This search covered 11 crystals of space group I4/mmm that contain nickel and sought an elastic constant C44 of 123 GPa, within 2 GPa. Each candidate was calculated individually with EAM using LAMMPS. Prior calculations supplied the mean nearest-neighbour distance for the candidates, which is tabulated as follows.

| candidate | mean nearest-neighbour distance (Å) |
|---|---|
| Fe4Ni3Pt | 2.52 |
| Co2NiPt | 2.55 |
| Ni2Au | 2.52 |
| NiCu2Pt | 2.53 |
| Ni5Au3 | 2.63 |
| FeCo2Ni | 2.51 |
| Al2CoNi | 2.46 |
| Ni2Pd | 2.52 |
| Ni8W | 2.46 |
| Fe4Ni | 2.45 |
| CoNi8 | 2.49 |

The selection relied on a trend observed earlier for crystals of space group I4/mmm that contain nickel: where the mean nearest-neighbour distance was larger, the elastic constant C44 was mostly lower. The first candidate was Ni8W, with a calculated elastic constant C44 of 140 GPa. Since the value exceeded the target, the next candidate was chosen with a larger mean nearest-neighbour distance. The calculation for CoNi8 (2.49 Å) yielded 122 GPa. The result met the target of 123 GPa within the tolerance, and this crystal was taken as the one sought.